We want to find the share of Bi replaced by Sb at which InBi (P4/nmm) has a density of 8.37 g/cm³, give or take 0.10 g/cm³. The runs use LDA in VASP 6.6.1. The choice is limited to 0, 25, 50, 75 and 100 %. Runs at other settings are not possible.

At 75 %, the first calculation gives 7.82 g/cm³. This is too low, and one run does not tell us which way to go, so a second run is made at 100 %. It gives 7.28 g/cm³.

From the last two runs, a linear estimate gives about 50 %. At 50 %, the nearest available setting, the result is 8.36 g/cm³. That is close enough to the target of 8.37 g/cm³, and the search stops after three runs.